# Determination of the pressure that sets the lattice parameter c of NiSi (Pnma)

To find the pressure giving NiSi (Pnma) a lattice parameter c of 5.4107 Å (tolerance 0.0080 Å), a series of r2SCAN calculations was run in VASP 6.6.1. Only the settings 0, 3, 6 and 12 GPa can be run.

The search starts at 0 GPa, with a result of 5.5735 Å. Given that the present value is too high and that pressure usually shortens the lattice parameters, the appropriate next setting is 6 GPa. It gives 5.4795 Å.

A straight line through the last two runs reaches the target at about 10.4 GPa. The nearest available setting is 12 GPa, which gives 5.4067 Å. This meets the target of 5.4107 Å within the tolerance, and the search stops here.

All runs are summarised below in the order of execution.

| pressure (GPa) | c (Å) |
|---|---|
| 0 | 5.5735 |
| 6 | 5.4795 |
| 12 | 5.4067 |